For 13 crystals that contain vanadium, the question is which one has a density of states near the Fermi level of 1.54 states/eV per atom within 0.05 states/eV per atom. Runs use RPBE with SIESTA, one crystal at a time. Before these calculations, all structures had been relaxed with PBE.

The candidates and their mean atomic masses, known in advance:

| candidate | structure | mean atomic mass (u) |
|---|---|---|
| HfTaV2Si4 | Pmmm | 71.7 |
| VFeNi3Pt3 | P-4m2 | 108.5 |
| VNiPt | Imm2 | 101.6 |
| VO2 | I4_1/amd | 27.6 |
| V3Pt | Pm-3n | 87.0 |
| V3Ir | Pm-3n | 86.3 |
| Nb3V2N5 | C2/m | 45.1 |
| VMoN2 | P-6m2 | 43.7 |
| VCo3N | Pm-3m | 48.3 |
| Nb3VN4 | P-6m2 | 48.2 |
| ScVC2 | R-3m | 30.0 |
| TaV | P2_1/m | 115.9 |
| TaVC2 | R-3m | 64.0 |

The candidates are crystals that contain vanadium. Earlier results for crystals that contain vanadium indicate that a higher mean atomic mass mostly comes with a higher density of states near the Fermi level, and this guides which candidate is tried.

1. The first candidate is VO2, with a density of states near the Fermi level of 0.66 states/eV per atom.
2. This is too low, so a crystal with a higher mean atomic mass is next: V3Pt, with 87.0 u. It gives 1.39 states/eV per atom.
3. A linear estimate through the last two points gives a mean atomic mass of about 99.2 u, so VNiPt, at 101.6 u, is next. It yields 0.84 states/eV per atom.
4. VNiPt does not follow the rule of thumb, and the mean atomic mass evidently is not all that matters. The search goes on. The next candidate, TaV, has a higher mean atomic mass of 115.9 u and gives 1.54 states/eV per atom.

With this result the crystal meets the target of 1.54 states/eV per atom, after four runs in all.